The search seeks, among 9 crystals of space group P3m1 that contain carbon, one with a minimum optical phonon frequency of 52.6 cm⁻¹ to within 7.0 cm⁻¹, calculating each candidate in turn with rev-vdW-DF2 in VASP. The mean atomic mass of each candidate is already known:

```
candidate  mean atomic mass (u)
SrSnCO                       59
BaSnCO                       71
B2CS                         16
B2CO                         12
B2SeC                        28
GePbCO                       77
SnPbCS                       92
GePbC2                       76
AlBCO                        16
```

Candidates are selected according to a trend among crystals of space group P3m1 that contain carbon: earlier results show that a higher mean atomic mass mostly goes with a lower minimum optical phonon frequency. Starting with BaSnCO, the result is 63.3 cm⁻¹. The value is too high. GePbC2 is calculated next, because its mean atomic mass of 76 u is higher. The result is 51.5 cm⁻¹. This crystal is therefore the one sought, and the search ends.